**Screening crystals that contain aluminium for a chosen formation energy**

We search 13 crystals that contain aluminium for a formation energy of -0.161 eV/atom, within 0.030 eV/atom, calculating one candidate after another with PET-OMAD-S in UPET.

The mean atomic mass of each candidate is already known and listed here.

| candidate | structure | mean atomic mass (u) |
|---|---|---|
| Al5InN6 | P31m | 28 |
| Al8SbAsP6 | R3m | 37 |
| ScAlGa | Imma | 47 |
| AlHgBiTe4 | I-4 | 135 |
| Ti2AlMo | Heusler | 55 |
| Mg2AlAgSe4 | I-42m | 62 |
| Al3B3P2N4 | Cm | 19 |
| GaAlAs2 | Pmc2_1 | 62 |
| Al5SbAs4 | R3m | 56 |
| Al4GaInAs2P4 | C2 | 47 |
| TiNbAlC | P-6m2 | 45 |
| Sc2Al3Ga2N7 | Cm | 29 |
| Ti4Al3In | Cmmm | 48 |

The choice follows a trend seen for crystals that contain aluminium. Earlier results show that a higher mean atomic mass mostly comes with a higher formation energy. For Ti4Al3In, the first candidate, the formation energy is -0.350 eV/atom. Too low. We move to a higher mean atomic mass and take Mg2AlAgSe4, with 62 u, which gives -0.893 eV/atom. That run for Mg2AlAgSe4 moved away from the target. Mean atomic mass does not settle it by itself, and we carry on. Since that is too low, we choose AlHgBiTe4, with a higher mean atomic mass of 135 u, and obtain -0.169 eV/atom. That is close enough to -0.161 eV/atom. This crystal is the answer, and the search took three runs.